**A screen of crystals that contain gallium by effective electron mass**

Here the question is which of 13 crystals that contain gallium gives an effective electron mass of 0.47 mₑ. A deviation of 0.02 mₑ is allowed. The effective electron mass is calculated candidate by candidate, using PBEsol in VASP. The table below shows the minimum direct gap for each candidate. These values come from earlier calculations.

```
candidate    structure  minimum direct gap (eV)
YAl2Ga3N6         P3m1                    2.128
Y2Al3GaN6           Cm                    2.485
ScAl6GaN8         C2/m                    2.825
ScGaCu2O4         Imm2                    1.490
Ga5BAs6           Pmm2                    0.513
Y5GaN6           P-6m2                    0.977
Al3GaSb2As2       Pmm2                    0.455
ScGaIn2N4         C2/m                    1.270
CaGa2S4           Cccm                    2.645
AlGa5N6           P3m1                    2.139
Y3AlGa2N6           Cm                    1.908
Ga8As5P3           R3m                    0.764
Li2Ga2TeS3          C2                    2.489
```

Earlier results for crystals that contain gallium show a trend. Those with a larger minimum direct gap mostly have a larger effective electron mass. This guides the choice.

Al3GaSb2As2 is calculated first. The result is 0.08 mₑ. This lies below the target. A larger minimum direct gap should help. AlGa5N6 is taken next, with a minimum direct gap of 2.139 eV. The result is 0.20 mₑ. The value is too low. The next crystal, ScAl6GaN8, has a larger minimum direct gap: 2.825 eV. It gives 0.64 mₑ. The last two results define a straight line. That line meets the target at a minimum direct gap near 2.560 eV. So Li2Ga2TeS3 is next, at 2.489 eV. It yields 0.32 mₑ. A linear estimate from the last two results gives a minimum direct gap of about 2.647 eV. CaGa2S4 is nearest among those left. Its minimum direct gap is 2.645 eV, and it gives 0.47 mₑ. That is close enough to 0.47 mₑ. So this crystal is the answer. It took five runs.